The aim here is to find the biaxial strain in the (0001) plane at which the in-plane stress of BiSbTeSe2 (R3m) reaches 1.1 GPa within 0.1 GPa, using revPBE+D3 calculations in GPAW. Runs are available at -1.5, -0.75, +0.75 and +1.5 % and at no other settings, which means the setting in question can only be one of these.

The first run, at -1.5 %, gives -1.2 GPa. It is known that more stretching needs more tensile stress. With the current value too low, this pointed the search toward +0.75 %, and the run there gave 0.6 GPa.

A straight line through the last two runs reaches the target at about +1.38 %, so the nearest available setting, +1.5 %, is taken next and gives 1.1 GPa. The result is within the tolerance of the target, which concludes the search.